The task here is to find the biaxial strain in the (100) plane that brings the volume per atom of HfPtS4 (P2/m) to 19.804 Å³, with a tolerance of 0.030 Å³. The answer comes from calculations with PBE+D3(BJ) using GPAW 26.7.0. Calculations are available only at the following settings: -1, 0, +1 and +2 %.

The first run, at +2 %, gives 20.238 Å³. The value so far is too high. Since stretching a crystal usually gives it more volume, the next setting should lie on the side this indicates, so we try 0 %. It gives 19.808 Å³. This lies close enough to the target, and we stop here.